The task is to find, among 13 crystals of four elements, a crystal with an effective electron mass of 0.552 mₑ, give or take 0.030 mₑ. Calculations with PBE, carried out in VASP, are made for one candidate after another. It should be kept in mind that the geometries come from a prior relaxation with PBEsol.

The table below lists, for each candidate, the band gap obtained in earlier calculations.

| candidate | band gap (eV) |
|---|---|
| ZnCdSi2S6 (R3) | 1.5 |
| BaSrZr2O6 (Fm-3m) | 3.3 |
| ZrPbSeO2 (P4/mmm) | 1.0 |
| BaSrTi2O6 (Pm) | 1.9 |
| LaAl2BiO6 (P4/nbm) | 3.0 |
| Sc2AlInN4 (Pmmm) | 0.9 |
| BaZrGa2O6 (P4/mmm) | 1.6 |
| BaZrAl2O6 (R32) | 3.1 |
| Al2InAsP2 (P3m1) | 1.4 |
| SrLi4Se2I2 (P4/mmm) | 2.1 |
| SrZrAl2O6 (R32) | 3.6 |
| SrZnNF (P4/nmm) | 1.4 |
| Sr2ZrHfO6 (Pmm2) | 3.6 |

Since earlier results for crystals of four elements show that a larger band gap mostly goes with a larger effective electron mass, the band gap of each candidate serves as a guide in choosing which one to try.

Our first calculation is for BaSrTi2O6, and it returns an effective electron mass of 0.638 mₑ. Because the last value is too high, the next candidate should have a smaller band gap. BaZrGa2O6, at 1.6 eV, is chosen and yields 0.629 mₑ. That result is too high, so a crystal with a smaller band gap comes next: SrZnNF, whose band gap is 1.4 eV. It gives 0.298 mₑ. If the last two results are joined by a straight line, the target falls at a band gap of about 1.6 eV. The nearest candidate still available is ZnCdSi2S6, at 1.5 eV, with a result of 0.581 mₑ. After four runs, ZnCdSi2S6 gives 0.581 mₑ and so satisfies the target of 0.552 mₑ.